Finding the pressure that gives ReAsF (P-6m2) a target volume per atom

Task: find the pressure at which the volume per atom of ReAsF (P-6m2) reaches 14.432 Å³, within 0.020 Å³. Each run calculates the volume per atom with PBE+D3(BJ) in VASP 6.6.1. Each run must use one of the following settings: 0, 0.5, 1 and 1.5 GPa.

At 0 GPa, the first calculation gives 14.658 Å³.
The current value is too high. Since pressure lowers the volume per atom, the next run uses 1 GPa, which gives 14.470 Å³.
The direction was right but the step too short. Going further, to 1.5 GPa, gives 14.387 Å³.
The search ends without a match: the results for 1 GPa and 1.5 GPa, adjacent settings, lie on either side of 14.432 Å³, yet both miss the tolerance. 1 GPa comes closest, giving 14.470 Å³. Interpolating linearly between them gives about 1.23 GPa.